Finding the biaxial strain in its plane that gives Bi2Te3 (single layer) the wanted ionisation energy

The question is simple to state: what biaxial strain in its plane gives Bi2Te3 (single layer) an ionisation energy of 5.463 eV, to within 0.005 eV? Calculations with PBE in GPAW provide the answer. The settings at which I am able to carry out runs are 0, +0.75, +1.5 and +2.25 %.

My first run is at 0 %. The result is 5.425 eV. My first run used a setting at the end of the range, and its value came out too low. Only settings on one side remain, so I try +1.5 % next, which gives 5.501 eV. Fitting a straight line through the two latest runs, I estimate +0.75 %. At +0.75 %, the closest setting available, the value is 5.461 eV. With this I have reached 5.463 eV within the tolerance, after three runs in all.